For LaCuTeS (P2_1/c), the question was which biaxial strain in the (010) plane would bring the effective hole mass to 0.345 mₑ, within 0.001 mₑ. Runs with r2SCAN in VASP were made to settle it. The available settings were -1.5, -0.75, 0, +0.75 and +1.5 %, and no calculations were made between or beyond them.

Starting at +0.75 %, we found 0.405 mₑ.
As the first value was too high and its trend unknown, a second run was made at 0 %, which gave 0.400 mₑ.
The direction was right, though the step was too small. A run at -0.75 %, further along, gave 0.348 mₑ.
That step moved in the right direction but fell short, so we went on to -1.5 % and obtained 0.345 mₑ.
With the result inside the tolerance around the target of 0.345 mₑ, the search finished after four runs.

All runs from this exercise are collected in the following table in the order in which they were made.

| strain (%) | hole mass (mₑ) |
|---|---|
| 0.75 | 0.405 |
| 0 | 0.400 |
| -0.75 | 0.348 |
| -1.5 | 0.345 |